The question was which of 12 crystals that contain arsenic has a minimum direct gap of 0.7 eV, within 0.1 eV. The minimum direct gap was calculated with MS2 in VASP, for one candidate at a time.

From earlier calculations, the following values of mean nearest-neighbour distance are available for the candidates:

```
candidate          mean nearest-neighbour distance (Å)
GaBAs2 (P-4m2)                                   2.209
KAs4IO6 (P6/mmm)                                 2.083
KAs4ClO6 (P6/mmm)                                2.068
Al3Ga2AsP4 (Imm2)                                2.375
Al3SbAsP (Cm)                                    2.436
AlGaSbAs (P3m1)                                  2.503
Li2TaAsO6 (P4/m)                                 1.947
KAs4BrO6 (P6/mmm)                                2.073
AlBAs2 (R3m)                                     2.179
AlIn7As8 (Pmm2)                                  2.590
AlGa2Sb2As (Imm2)                                2.560
Ga3SbAsP (Cm)                                    2.418
```

Among crystals that contain arsenic, earlier results indicate that the minimum direct gap is mostly smaller where the mean nearest-neighbour distance is larger. This served as a guide in the search. The first calculation was done for Al3Ga2AsP4 and gave a minimum direct gap of 1.9 eV. Too high a result was obtained, and the next candidate, AlIn7As8, was picked for its larger mean nearest-neighbour distance of 2.590 Å. Its result is 0.2 eV. From a straight line through the last two results, a mean nearest-neighbour distance of about 2.527 Å would be needed. AlGaSbAs, with 2.503 Å, is the closest of those left and gave 0.7 eV. This agrees with the target of 0.7 eV within the tolerance, and the search was concluded with this crystal. In total, three runs were made.